At which strain along [0001] under uniaxial stress does the volume per atom of RbCa4AsO3 (P-6m2) come to 24.757 Å³, within 0.030 Å³? We determine this with r2SCAN in VASP. The available settings are -1.6, -0.8, 0, +0.8 and +1.6 %, and no others.

We start at 0 % and obtain 24.454 Å³. The value so far is too low. Since stretching a crystal usually gives it more volume, the next run moves to +1.6 %, which gives 24.767 Å³. This is close enough to the target of 24.757 Å³, which ends the search after two runs. The runs, interpolated, give about +1.549 % for exactly 24.757 Å³.